Which of 13 crystals that contain tantalum has a formation energy of −0.5269 eV/atom, within 0.0400 eV/atom? To find out, we calculate the formation energy with PET-OMAD-S in UPET, one candidate at a time. The table below lists the volume per atom for each candidate, taken from earlier calculations.

<table>
<tr><th>candidate</th><th>volume per atom (Å³)</th></tr>
<tr><td>Ti3TaSi8 (Pmm2)</td><td>14.062</td></tr>
<tr><td>ZrTaSi (Fmmm)</td><td>17.131</td></tr>
<tr><td>TaAs2 (C2/m)</td><td>17.710</td></tr>
<tr><td>Ta5Nb (P2/m)</td><td>17.654</td></tr>
<tr><td>TaNbN (Cm)</td><td>13.153</td></tr>
<tr><td>HfTi2TaNb2N6 (Pmm2)</td><td>10.309</td></tr>
<tr><td>TaNb2N3 (I4/mmm)</td><td>10.544</td></tr>
<tr><td>TaNbRu6 (P4/mmm)</td><td>14.276</td></tr>
<tr><td>TaNb4CN4 (P3m1)</td><td>10.782</td></tr>
<tr><td>TaWMo (Amm2)</td><td>16.128</td></tr>
<tr><td>TiTaV2Ge2 (P4mm)</td><td>14.775</td></tr>
<tr><td>TaNb4CN4 (P-6m2)</td><td>10.784</td></tr>
<tr><td>HfTaC2 (Cm)</td><td>11.502</td></tr>
</table>

Our choice was guided by earlier results for crystals that contain tantalum, which show that those with a larger volume per atom mostly also have a higher formation energy.

1. We begin the search with Ta5Nb and obtain a formation energy of −0.0006 eV/atom.
2. We need to bring the value down, so the next crystal should have a smaller volume per atom. We pick TiTaV2Ge2 (14.775 Å³) and get −0.5442 eV/atom.

So this is the crystal that was sought, and the search ends at this point.